In this example, the number of layers is sought at which the electron affinity of CdCl2 (R-3m) reaches 3.65 eV, within 0.02 eV. The question is answered by calculations with r2SCAN+D3(BJ) in GPAW 26.7.0. Runs are restricted to a fixed set of settings, namely 1, 2, 3 and 5 layers.

At 2 layers, the first run gives 3.86 eV. Since the value is too high and the right direction is not yet known, a second run is made at 3 layers. This gives 3.95 eV. The value has moved away from the target. The setting is therefore changed in the other direction, to 1 layer, where 3.65 eV is obtained. The target is therefore met within the tolerance, and the search ends here after three runs.